**Search among single layers that contain sulfur for a target electron affinity**

The electron affinity was to come to 5.23 eV, within 0.10 eV, for one of 9 single layers that contain sulfur. The candidates were calculated singly with revTPSS in VASP.

The candidates, with their band gap from earlier calculations, were as follows.

```json
[
  {"candidate": "W2MoSe2S4", "band gap (eV)": 1.8},
  {"candidate": "Pb8Se5S3", "band gap (eV)": 1.5},
  {"candidate": "PbS", "band gap (eV)": 1.7},
  {"candidate": "W2MoTe2Se2S2", "band gap (eV)": 1.5},
  {"candidate": "ZrSeS", "band gap (eV)": 0.7},
  {"candidate": "Pb8SeS7", "band gap (eV)": 1.7},
  {"candidate": "HfSeS", "band gap (eV)": 0.8},
  {"candidate": "Ge2Bi2S5", "band gap (eV)": 0.7},
  {"candidate": "WMoS4", "band gap (eV)": 1.8}
]
```

The candidates were ordered using earlier results for single layers that contain sulfur: in those, a larger band gap mostly meant a smaller electron affinity.

W2MoSe2S4 came first and gave an electron affinity of 3.79 eV. Being too low, the result pointed to a smaller band gap. HfSeS (0.8 eV) was calculated next and gave 5.07 eV. The result was too low. Next came ZrSeS, with a smaller band gap of 0.7 eV, which gave 5.21 eV. This crystal met the target within the tolerance, so the search ended here.